For AlP (zinc blende), the mean nearest-neighbour distance depends on the shear strain between [110] and [001]. We look for the setting that gives 2.3630 Å, within 0.0007 Å, using PBEsol in Quantum ESPRESSO 7.5. The choice is restricted. Runs are possible at 0, +1.2, +2.4 and +3.6 %, and not at values in between.

We start at 0 %. The result is 2.3681 Å. The first setting tried was the outermost one available. The value it produced was too high. Only one direction is left open. The next run uses +2.4 % and returns 2.3582 Å.

Drawing a straight line through the last two results, we expect the target near +1.2 %. We run at +1.2 %, the closest setting available, and obtain 2.3631 Å. We are now within the tolerance, and the search is complete.